Which biaxial strain in the (0001) plane gives In2O3 (R-3c) the right mean nearest-neighbour distance

We want to find the biaxial strain in the (0001) plane at which In2O3 (R-3c) has a mean nearest-neighbour distance of 2.1178 Å, give or take 0.0010 Å. To get there, we run PBEsol in VASP. Keep in mind that the choices are -2.4, -1.6, -0.8 and 0 %. We can't do a run at any other setting.

We start at 0 % and get 2.1331 Å. We know that stretching a crystal usually moves its atoms apart. With the current value too high, the sensible next step is -0.8 %, and that gives 2.1256 Å. From a straight line through the last two runs, the target should be around -1.63 %. We run at -1.6 %, the nearest available setting, and get 2.1185 Å. This result meets the target within the tolerance, and with three runs made, we're finished.